Finding the pressure that gives AlGa2P3 (Cm) a chosen mean nearest-neighbour distance

Our task is to find the pressure for which the mean nearest-neighbour distance of AlGa2P3 (Cm) comes to 2.332 Å, allowing a deviation of 0.002 Å. The calculations are done with PBEsol+D3 in GPAW 26.7.0. The calculations can only be run at the following settings: 0, 1, 2, 3 and 4 GPa.

At 0 GPa, the starting point, the calculation yields 2.359 Å. The result so far is too high. Since pressure usually brings the atoms closer together, the next setting should lie on the side that corrects this, so we ran 2 GPa, which gave 2.342 Å. The last two runs define a straight line, and it meets the target at about 3.2 GPa. Since 3 GPa is the nearest setting we can use, we run there and find 2.335 Å. Since the last step helped but did not reach the target, we take 4 GPa, further along, and get 2.327 Å. The target of 2.332 Å falls between the results of the neighbouring settings 3 GPa and 4 GPa. Because neither result is within the tolerance and there is nothing in between to try, the search ends here. The closest result, 2.335 Å, comes from 3 GPa. A straight-line estimate between the two gives about 3.4 GPa.

The table below lists every run described above, in the order in which it was made.

\begin{tabular}{lr}
\hline
pressure (GPa) & mean nearest-neighbour distance (Å) \\
\hline
0 & 2.359 \\
2 & 2.342 \\
3 & 2.335 \\
4 & 2.327 \\
\hline
\end{tabular}